Here the search runs over 10 point defects in crystals that contain nitrogen: the aim is a change in volume per atom of 3.7 %, within 0.2 %, and each candidate is calculated on its own with PBEsol in Quantum ESPRESSO.

Earlier calculations already give the distance to the site's neighbours of each candidate, as the table below shows.

```json
[
  {"candidate": "AlGa2As2N", "crystal structure": "I-4m2", "defect": "Pb-doped, cell of 30 atoms", "mean distance to neighbours (Å)": 2.5039},
  {"candidate": "Ba2ZnN2", "crystal structure": "Immm", "defect": "10% C, −1% biaxial strain in the (100) plane", "mean distance to neighbours (Å)": 1.8428},
  {"candidate": "Sc2AlInN4", "crystal structure": "I4/mmm", "defect": "O-doped, cell of 32 atoms", "mean distance to neighbours (Å)": 2.2728},
  {"candidate": "Hf2CN", "crystal structure": "P2/m", "defect": "S-doped, cell of 24 atoms", "mean distance to neighbours (Å)": 2.4438},
  {"candidate": "Hf2TiCN2", "crystal structure": "I4mm", "defect": "Sn-doped, cell of 30 atoms", "mean distance to neighbours (Å)": 2.2544},
  {"candidate": "Y3Sc2InN6", "crystal structure": "P3m1", "defect": "Zr-doped, cell of 36 atoms", "mean distance to neighbours (Å)": 2.2542},
  {"candidate": "Y2Sc3Al2N7", "crystal structure": "R3m", "defect": "14.3% Si", "mean distance to neighbours (Å)": 2.8238},
  {"candidate": "ZrHf5N6", "crystal structure": "P2/m", "defect": "As-doped, cell of 24 atoms", "mean distance to neighbours (Å)": 2.4801},
  {"candidate": "Sc3InN4", "crystal structure": "Pm-3m", "defect": "12.5% C", "mean distance to neighbours (Å)": 2.2763},
  {"candidate": "TiNbCN", "crystal structure": "P3m1", "defect": "25% B", "mean distance to neighbours (Å)": 2.2331}
]
```

The choice is guided by what earlier results show for point defects in crystals that contain nitrogen: those with a larger distance to the site's neighbours mostly also have a larger change in volume per atom.

For TiNbCN with 25% B, the first crystal calculated, the change in volume per atom is 1.6 %.

The result falls short, pointing to a crystal with a larger distance to the site's neighbours. We take As-doped ZrHf5N6, at 2.4801 Å, and obtain 5.6 %.

A linear estimate from the two latest results places the target at about 2.3628 Å in distance to the site's neighbours. S-doped Hf2CN, at 2.4438 Å, is the closest remaining candidate, giving 3.7 %.

S-doped Hf2CN, at 3.7 %, meets the target, which brings the search to an end after three runs.